This part of the data set asks at which share of V replaced by Nb the lattice parameter a of V3Ni (Pm-3n) reaches 5.0488 Å, within 0.0200 Å. The answer comes from calculations with HSE06 in the unnamed code. The settings covered by the runs are 0, 16.7, 66.7, 83.3 and 100 %. No other settings can be checked with this data.

At 83.3 %, the first calculation gives 4.9909 Å.

This is too low. With one run it is not yet clear which way to go, so a second run is made at 16.7 %. It gives 4.6960 Å.

A linear estimate from the last two runs gives about 96 %. The next run is therefore at 100 %, the nearest available setting, and the result is 5.0537 Å.

That lies close enough to the target of 5.0488 Å, so no further runs are needed.